This entry identifies which of 11 films that contain tellurium has a minimum direct gap of 1.468 eV, within 0.040 eV. It calculates the minimum direct gap for one candidate at a time with LDA in the unnamed plane-wave code.

Earlier calculations give the mean nearest-neighbour distance of each candidate, as the following table lists.

<table>
<tr><th>candidate</th><th>crystal structure</th><th>film</th><th>mean nearest-neighbour distance (Å)</th></tr>
<tr><td>ZnHg2Te2S(010)</td><td>–</td><td>13 Å, S at the surface</td><td>2.5132</td></tr>
<tr><td>CdPbTe2(11-20)</td><td>R-3m</td><td>4.4 Å</td><td>2.8028</td></tr>
<tr><td>ZnCd2Te2Se(010)</td><td>Imm2</td><td>4.3 Å</td><td>2.5585</td></tr>
<tr><td>Zn5Be15Te2S18(11-20)</td><td>–</td><td>9 Å, Te at the surface</td><td>2.0756</td></tr>
<tr><td>CdSnTe2(11-20)</td><td>R-3m</td><td>4.3 Å</td><td>2.7879</td></tr>
<tr><td>ZnHg2Te3(010)</td><td>–</td><td>13 Å, Te at the surface</td><td>2.6484</td></tr>
<tr><td>Te5Se(100)</td><td>C2</td><td>11.8 Å</td><td>2.7220</td></tr>
<tr><td>Mg2CdHg2Te3S2(010)</td><td>Cm</td><td>6.5 Å</td><td>2.5567</td></tr>
<tr><td>Y4Te4SeS(100)</td><td>Imm2</td><td>8.9 Å</td><td>2.7920</td></tr>
<tr><td>Be2Cd2HgTe5(11-20)</td><td>R3m</td><td>6.4 Å</td><td>2.5554</td></tr>
<tr><td>YBiTeO2(100)</td><td>I4mm</td><td>3.9 Å</td><td>2.2879</td></tr>
</table>

In earlier results for films that contain tellurium, the minimum direct gap is mostly smaller when the mean nearest-neighbour distance is larger. The candidates are chosen with this in mind.

The search starts with Mg2CdHg2Te3S2(010), whose minimum direct gap comes out at 1.606 eV. Since the value lies above the target, the search picks ZnHg2Te3(010), whose mean nearest-neighbour distance of 2.6484 Å is larger. It gives 0.577 eV. A straight line through the last two results reaches the target at a mean nearest-neighbour distance near 2.5690 Å. Nearest among those left is ZnCd2Te2Se(010) (2.5585 Å), with a result of 1.444 eV. With this match, the search concludes after three runs.